Looking for the biaxial strain in the (001) plane that gives ZnCdSnO4 (Pmma) a mean nearest-neighbour distance of 2.041 Å (within 0.001 Å). Using vdW-DF-cx in SIESTA. We can compute at -1.6, -0.8, 0, +0.8 and +1.6 % and at no other settings.

First calculation at 0 % gives 2.049 Å.

Value too high at this point. Stretching a crystal usually moves its atoms apart, so we try -1.6 % next. The run gives 2.042 Å.

Close enough to 2.041 Å. Search done after two runs.